**Exercise: finding a wanted minimum direct gap among crystals that contain germanium**

Problem: which of 12 crystals that contain germanium has a minimum direct gap of 4.078 eV, within 0.090 eV? We calculate the minimum direct gap one candidate at a time, with r2SCAN in VASP 6.6.1. The crystal structures were relaxed beforehand with rev-vdW-DF2. The following table lists the mean atomic mass of each candidate, which is known beforehand.

```
candidate   structure  mean atomic mass (u)
GeBi2Te3Se        R3m                136.05
GeBiSbSe4          Cm                102.75
GeBiSbTe4          Pm                130.54
Mg2GePbO4          Cm                 49.05
HfZnGe2O5        P3m1                 52.12
GeSn4Se8S2       P3m1                 82.89
GeBi2Sb2S7       P3m1                 79.88
ZnGeSn2O4          Cm                 54.93
GeO            Cmc2_1                 44.31
GeSiO3            R-3                 29.74
GeSnS2         Pmc2_1                 63.86
Ge2Sn2Se3S         Pm                 81.46
```

Among crystals that contain germanium, a higher mean atomic mass mostly goes with a smaller minimum direct gap. This is known from earlier results. It helps us choose the next candidate. A first calculation for GeBi2Te3Se yields a minimum direct gap of 0.425 eV. Too low. Next comes GeO, with a lower mean atomic mass of 44.31 u. It yields 2.591 eV. The result falls short of the target. The next candidate should have a lower mean atomic mass. We take GeSiO3, whose mean atomic mass is 29.74 u, and obtain 4.098 eV. That is close enough to 4.078 eV. This crystal is our answer.